This record covers a search among 15 crystals of space group P6/mmm for a bulk modulus of 133.89 GPa within 9.00 GPa. The bulk modulus of each candidate was calculated individually, using PET-OMAD-S in UPET.

From earlier calculations, the volume per atom was available for every candidate:

```
candidate	volume per atom (Å³)
VB2	7.7
HfB2	9.8
ZrHfBe10	10.1
SrPd5	18.1
NbB2	9.1
TaB2	9.0
LiPt5	17.2
CaPd5	17.5
SrGa2Au3	20.0
TaMo2B6	8.8
BaPd5	18.8
ScNbB4	9.3
SrGa2	25.0
BaLaAl4	26.2
Hf3TiB8	9.4
```

Previous results for crystals of space group P6/mmm had shown that a larger volume per atom was mostly accompanied by a lower bulk modulus, and the next pick was based on this.

VB2 was calculated first. Its bulk modulus came out at 282.83 GPa. With the result too high, the search moved to a larger volume per atom: BaPd5 (18.8 Å³), which gave 114.82 GPa. A straight line through the last two results put the target at a volume per atom of about 17.5 Å³. Of the remaining candidates, CaPd5 came nearest (17.5 Å³) and gave 134.93 GPa. This crystal satisfied the criterion, and the search was closed.